For W4Se7S (P3m1), the minimum direct gap should be 0.90 eV, within 0.01 eV. Which strain along [1-100] under uniaxial stress gives this? PBE+D3(BJ) calculations in GPAW 26.7.0 are used to find out. The choice of setting is limited to 0, +1.2, +2.4 and +3.6 %.

The calculation at +2.4 % comes first. It gives 0.98 eV. The result is too high. To find which way to go, the next run is at 0 %. It gives 1.09 eV. A linear estimate from the last two runs gives about +4.1 %. The closest setting we can use is +3.6 %. The result is 0.90 eV. This is within the tolerance of the target value. We stop here after three runs.